# Finding the right formation energy among crystals that contain niobium

Goal: find which of 10 crystals that contain niobium has a formation energy of -0.5346 eV/atom, within 0.0500 eV/atom. We calculate the formation energy one candidate at a time with PBE in SIESTA. The candidates with their known mean atomic mass:

```
candidate         mean atomic mass (u)
Nb4CN3 (Pmn2_1)                  53.21
NbV2Si6 (C2/m)                   40.37
LiNbSO (Pmm2)                    36.98
TiNbGe2 (Amm2)                   71.51
Cs3NbO8 (I-42m)                  51.64
TiNbN2 (Fd-3m)                   42.20
TiNbCu2 (P-6m2)                  66.97
Nb3CN2 (Immm)                    53.12
Nb2RuMo (P4/mmm)                 95.71
Ta3Nb4P7 (C2/m)                  80.81
```

The choice is guided by earlier results for crystals that contain niobium, where a higher mean atomic mass mostly came with a higher formation energy.

The first run is LiNbSO, giving -1.5518 eV/atom.

Below target. Next is TiNbCu2, with a higher mean atomic mass (66.97 u). Result: 0.1818 eV/atom.

Linear estimate: a mean atomic mass of about 54.58 u. The nearest remaining candidate is Nb4CN3 at 53.21 u, which gives -1.1568 eV/atom.

After three runs, the search ends without a suitable crystal. By the guiding rule and what we've computed, its mean atomic mass should lie between 53.21 u and 66.97 u. No untried candidate does. The best we got was -1.1568 eV/atom, for Nb4CN3.